**Searching crystals of two elements for a target maximum zone-centre phonon frequency without LO shift**

The target is a maximum zone-centre phonon frequency without LO shift of 552.53 cm⁻¹, with a tolerance of 20.00 cm⁻¹. We compute candidates from 14 crystals of two elements one after the other, using TPSS in VASP 6.6.1. Earlier calculations give the mean nearest-neighbour distance for every candidate, as the following table shows.

| candidate | structure | mean nearest-neighbour distance (Å) |
|---|---|---|
| CdO | rock salt | 2.3714 |
| CdS | zinc blende | 2.5700 |
| TiSi | Cmmm | 2.6326 |
| ScAg | CsCl type | 2.9529 |
| InAs | zinc blende | 2.6691 |
| NbN | rock salt | 2.2093 |
| AgMo3 | Cu3Au type | 2.8113 |
| Mg2Si | antifluorite | 2.7521 |
| TiN | rock salt | 2.1233 |
| InN | wurtzite | 2.1801 |
| CeN | rock salt | 2.5170 |
| GaSb | zinc blende | 2.6728 |
| LaBi | rock salt | 3.3171 |
| LaSn3 | Cu3Au type | 3.3773 |

Among crystals of two elements, a larger mean nearest-neighbour distance has mostly gone together with a lower maximum zone-centre phonon frequency without LO shift in earlier results, and the search makes use of this.

The search opens with GaSb. Its maximum zone-centre phonon frequency without LO shift is 210.06 cm⁻¹.

Since the result is too low, we go to a smaller mean nearest-neighbour distance: TiN, at 2.1233 Å, gives 542.23 cm⁻¹.

The value meets the target of 552.53 cm⁻¹ within the tolerance, so this crystal is the one we want.